**Screening platinum-doped crystals for a target maximum gap near the Fermi level**

This workflow searches 10 platinum-doped crystals for one whose maximum gap near the Fermi level equals 2.162 eV to within 0.070 eV, calculating candidates one after another with r2SCAN+rVV10 in the unnamed plane-wave code. Earlier calculations already provide the distance to the site's neighbours for every candidate, and these values are collected in the following table.

```
candidate  crystal structure                      defect  mean distance to neighbours (Å)
Sb2S3                   Pnma  Pt-doped, cell of 40 atoms                             2.30
SrTiO3                I4/mcm  Pt-doped, cell of 40 atoms                             1.99
ScNiSb          half-Heusler  Pt-doped, cell of 48 atoms                             2.70
MgSe             zinc blende  Pt-doped, cell of 54 atoms                             2.53
GeO2                P4_2/mnm  Pt-doped, cell of 24 atoms                             1.97
BiFeO3                   R3c  Pt-doped, cell of 40 atoms                             2.05
Zr3Ni3Sb4              I-43d  Pt-doped, cell of 40 atoms                             2.74
Si3N4                 P6_3/m  Pt-doped, cell of 42 atoms                             2.00
HfSe2              CdI2 type  Pt-doped, cell of 27 atoms                             2.56
CdSiP2                 I-42d  Pt-doped, cell of 40 atoms                             2.36
```

For platinum-doped crystals, a larger distance to the site's neighbours has mostly been found together with a smaller maximum gap near the Fermi level in earlier results. The search uses this to decide which candidate to calculate next.

The first calculation, for Pt-doped ScNiSb, yields 0.276 eV.

With the last result too low, Pt-doped GeO2 is chosen next for its smaller distance to the site's neighbours of 1.97 Å. Its calculation gives 2.201 eV.

Since the result lies within the tolerance around the target of 2.162 eV, this crystal is the one sought, and the search is complete.